Looking through crystals that contain gallium for a given effective electron mass

Out of 12 crystals that contain gallium, we look for one with an effective electron mass of 0.22 mₑ, within 0.01 mₑ, and compute the effective electron mass one candidate at a time with r2SCAN+D4 in the unnamed plane-wave code.

Here is the band gap for each candidate, taken from earlier calculations.

```json
[
  {"candidate": "Ga2Se2S", "structure": "Imm2", "band gap (eV)": 1.851},
  {"candidate": "Be2GaCuS4", "structure": "I-42m", "band gap (eV)": 2.486},
  {"candidate": "AlGa3O6", "structure": "R3", "band gap (eV)": 4.286},
  {"candidate": "MgAlGaSe4", "structure": "I-4", "band gap (eV)": 2.968},
  {"candidate": "Ga2AsP", "structure": "P2_1/m", "band gap (eV)": 0.687},
  {"candidate": "Zn2GaIn3O8", "structure": "R-3m", "band gap (eV)": 2.100},
  {"candidate": "AlGa4InAs6", "structure": "R3", "band gap (eV)": 0.867},
  {"candidate": "MgGaInO4", "structure": "Imma", "band gap (eV)": 2.977},
  {"candidate": "Al4GaAsP4", "structure": "R3m", "band gap (eV)": 1.721},
  {"candidate": "AlGa4InP6", "structure": "R3", "band gap (eV)": 1.730},
  {"candidate": "AlGaIn2O6", "structure": "Cm", "band gap (eV)": 2.549},
  {"candidate": "GaAlSb2", "structure": "Pmn2_1", "band gap (eV)": 1.073}
]
```

Earlier results for crystals that contain gallium show that those with a larger band gap mostly have a larger effective electron mass. We use that to pick which candidate to try.

First up is Ga2Se2S. It comes out at 0.19 mₑ. That lands too low. We choose Zn2GaIn3O8, which has a larger band gap of 2.100 eV, and get 0.22 mₑ. This crystal meets 0.22 mₑ, and we need to look no further.